# Search over shear strain ε_xy for the energy above the undeformed crystal of BaTiO3 (cubic perovskite)

Looking for the shear strain ε_xy that gives BaTiO3 (cubic perovskite) an energy above the undeformed crystal of 0.9 meV/atom (within 0.2 meV/atom). Using PBEsol in the unnamed code. Settings are limited to +0.33, +0.67, +1, +1.33, +1.67 and +2 %. Other values cannot be run.

First run at +1.33 %: 3.4 meV/atom. +1 % is next, because the energy rises as the crystal is deformed further and the value so far is too high. It gives 1.9 meV/atom. Still short of target. Pushed on to +0.67 %. Result is 0.8 meV/atom. This is within the tolerance of the target. The search ends.